The question is at which biaxial strain in the (001) plane the volume per atom of Be2Si (antifluorite) reaches 12.156 Å³, within 0.010 Å³. I answered it with PBEsol calculations in Quantum ESPRESSO. We can run the calculations at -1, -0.5, 0, +0.5 and +1 % and at no other setting.

Starting at -0.5 %, the result is 12.059 Å³. So far the value is too low. The next setting follows from the fact that stretching a crystal usually gives it more volume, which points to +0.5 %. Its result is 12.151 Å³. With this result inside the tolerance, the search is complete after two runs.